At what pressure does the change in volume per atom of Ga2B2AsN3 (Pmm2) come to -6.127 %, within a tolerance of 0.300 %? Calculations with rVV10 in the unnamed plane-wave code are used to find out. Calculations for this entry are available only at 1, 2, 3 and 4 GPa.

Starting at 3 GPa, the calculation gives -8.202 %.
The value lies below the target. With only one point it is unclear in which direction to move, so the next run is at 2 GPa. It gives -6.072 %.
The result lies within the allowed deviation from the target, so the search ends after two runs.
Between the runs, the value should pass through exactly -6.127 % at about 2.03 GPa.